Among 11 crystals of space group P6_3mc, we look for one whose minimum optical phonon frequency comes to 17 cm⁻¹ within 3 cm⁻¹, calculating the minimum optical phonon frequency with PET-OMat-S in UPET for one candidate after another. As a starting point, the following table lists the bulk modulus for each candidate, as known from earlier calculations.

```
candidate  bulk modulus (GPa)
NbAlC2                  152.1
ZnHgS2                   57.9
HgZnTe2                  37.5
AlGa2Bi3                 36.1
AlGaInN3                152.9
Ge3C                     81.3
ZrNiGe                  139.6
AlGaInP3                 70.2
AlGaInAs3                57.2
TiGeC2                  156.7
AlGaInSb3                42.5
```

In earlier results for crystals of space group P6_3mc, the bulk modulus and the minimum optical phonon frequency have mostly risen together, so that a higher bulk modulus points to a higher minimum optical phonon frequency. This serves as a guide for the search.

Taking Ge3C as the first candidate, we obtain a minimum optical phonon frequency of 56 cm⁻¹.

This is too high, so a crystal with a lower bulk modulus comes next: AlGa2Bi3, whose bulk modulus is 36.1 GPa. It gives 19 cm⁻¹.

This meets the target 17 cm⁻¹ within the tolerance, and the search among the crystals concludes after two runs.